Identifying a crystal with a specified minimum direct gap among crystals that contain selenium

This section searches 9 crystals that contain selenium for a minimum direct gap of 0.35 eV, with a tolerance of 0.01 eV. The minimum direct gap of each candidate is computed in turn with GPAW 26.7.0 at the revPBE level. All structures used here had previously been relaxed with rev-vdW-DF2. Each candidate is listed below with its known mean atomic mass.

| candidate | structure | mean atomic mass (u) |
|---|---|---|
| WSe2 | R3m | 113.93 |
| WMoTe3Se | P3m1 | 123.59 |
| Ge8Se7S | Pm | 72.87 |
| WTeSe | P-6m2 | 130.14 |
| GeSe | Pnma | 75.80 |
| Sc2Ge2Se5 | P-3m1 | 70.00 |
| MoTeSe | P-6m2 | 100.84 |
| WMo3Te7Se | P3m1 | 120.32 |
| Pb8Se7S | Pmmm | 140.15 |

Earlier results for crystals that contain selenium show that those with a higher mean atomic mass mostly have a smaller minimum direct gap. This was used to guide the choice. Starting with WTeSe, the calculated minimum direct gap is 0.64 eV. Too high a value calls for a higher mean atomic mass. The next candidate, Pb8Se7S with 140.15 u, gives 0.35 eV. Since the result agrees with 0.35 eV, this crystal is the one that was looked for.